The band gap of Sc2AlGaO6 (Cm) depends on the biaxial strain in the (100) plane. Target: 3.51 eV, tolerance 0.02 eV. Each run is a PBEsol calculation in VASP. We can run at 0, +1.2, +2.4 and +3.6 % and at no other setting.

At 0 %, the first calculation gives 3.90 eV. Too high on the first run, which used an end setting. The remaining settings all lie on one side. Next: +1.2 %. Result: 3.79 eV. A linear estimate puts the target near +4.3 %. The run at +3.6 %, the nearest available, gives 3.51 eV. The result is close enough to 3.51 eV. The search ends here, after three runs.